## The biaxial strain in the (001) plane at which HfTiCN (P4/mmm) reaches the wanted strain normal to the plane

I looked for the biaxial strain in the (001) plane at which HfTiCN (P4/mmm) has a strain normal to the plane of 0.3 %, within 0.1 %. The runs used PET-MAD-S 1.6 in UPET 0.3.1. Keep in mind that the settings are limited to -2, -1, +1 and +2 %.

First I tried +1 %. The result was -0.3 %. We are too low at this point. It is known that a crystal that is stretched in a plane usually gets thinner across it. That points to -1 %, which gives 0.3 %. This lies within the tolerance of the target. The search took two runs.